We look for the biaxial strain in the (0001) plane that brings the volume per atom of Si6Ge (R3m) to 21.03 Å³, allowing a deviation of 0.05 Å³. Each run uses PBEsol in VASP. We are restricted to runs at -1, 0, +1 and +2 %.

The first run, at 0 %, gives 20.39 Å³.

The value so far is too low. Since stretching a crystal usually gives it more volume, the next setting to try is +2 %, which gives 21.05 Å³.

Since this value lies within the tolerance, no further run is needed.

The exact value of 21.03 Å³ would lie at about +1.94 %, by interpolation between the runs.